### Searching crystals that contain nitrogen for a target band gap

We search 11 crystals that contain nitrogen for a band gap of 3.038 eV, with a tolerance of 0.100 eV. Candidates are calculated one by one using GLLB-SC in GPAW 26.7.0. The crystal structures were relaxed with PBE before these calculations.

Below, the candidates are listed with their known mean atomic mass.

```
candidate,structure,mean atomic mass (u)
Ga3InN4,Pmc2_1,47.50
ScInN2,P-4m2,46.95
GeSnN2,Ima2,54.84
AlIn3N4,Pm,53.43
Si2Ge3SnN8,P1,36.06
ScAlN2,R-3m,24.99
ScNbN2O,Cmmm,36.38
Mg2SiSnN4,I-4,31.43
Y3Al2BN6,P3m1,34.63
AlIn2N3,I-4m2,49.77
SiGeN2O,Cm,28.95
```

The search is guided by earlier results for crystals that contain nitrogen: where the mean atomic mass is higher, the band gap is mostly smaller.

1. Starting with SiGeN2O, we get 5.590 eV.
2. The result exceeds the target. We pick a crystal with a higher mean atomic mass, AlIn2N3 at 49.77 u, and obtain 1.200 eV.
3. Since the value is below the target, the next choice is Y3Al2BN6, whose mean atomic mass is lower at 34.63 u. The result is 3.229 eV.
4. A straight line through the last two results puts the target at a mean atomic mass of about 36.06 u. Of those left, Si2Ge3SnN8 comes nearest (36.06 u), and it gives 3.220 eV.
5. We need a lower value and therefore a higher mean atomic mass. The next candidate, ScNbN2O (36.38 u), yields 2.621 eV.

This search ends after five runs with no match for the target of 3.038 eV. By the search rule, the mean atomic mass of the wanted crystal should lie between 36.06 u and 36.38 u. No candidate left on the list has a mean atomic mass there. The best result so far was that of Si2Ge3SnN8, at 3.220 eV.